For TaCu3S4 (P-43m), we look for the share of S replaced by Se that brings the volume per atom to 22.544 Å³, allowing a deviation of 0.100 Å³, and we do so by running PBE calculations in VASP. Here the choice is limited: a run can be performed at 0, 25, 50, 75 and 100 %, and at no other setting.

Our first run is made at 100 % and returns 23.611 Å³. A value that is too high at an end of the range tells us which way to go, since settings exist on one side only. The next step is 75 %, and this run gives 23.024 Å³. A linear estimate from the last two runs places the target near 55 %. The nearest setting we can use is 50 %, and there the calculation gives 22.480 Å³. That falls within the tolerance, so no further runs are needed, and the search is complete after three runs.